Dependence of the minimum direct gap of ZrO2 (P4_2/mnm) on biaxial strain in the (100) plane

For ZrO2 (P4_2/mnm), the biaxial strain in the (100) plane is sought at which the minimum direct gap comes to 3.67 eV, with a tolerance of 0.01 eV. The runs are PBE calculations performed in CP2K. Calculations can be carried out only at -2.4, -1.2, 0, +1.2 and +2.4 %.

The first run, at 0 %, gives 3.61 eV. The value falls short of the target. Since one run does not indicate the direction of change, a second calculation is made at +1.2 %. It gives 3.57 eV.

Since the last step went the wrong way, the setting is moved to the opposite side, to −1.2 %, where the value is 3.65 eV. The change was in the right direction but insufficient, so the next run is made further on, at −2.4 %. It yields 3.70 eV. Neither −2.4 % nor −1.2 % gives a result within the tolerance, although they are neighbouring settings and the target, 3.67 eV, lies between their results. The closest result is 3.65 eV, for −1.2 %. A linear estimate places the target at about −1.7 %.

The following table collects all runs described above, in chronological order.

```json
[
  {"strain (%)": 0, "minimum direct gap (eV)": 3.61},
  {"strain (%)": 1.2, "minimum direct gap (eV)": 3.57},
  {"strain (%)": -1.2, "minimum direct gap (eV)": 3.65},
  {"strain (%)": -2.4, "minimum direct gap (eV)": 3.70}
]
```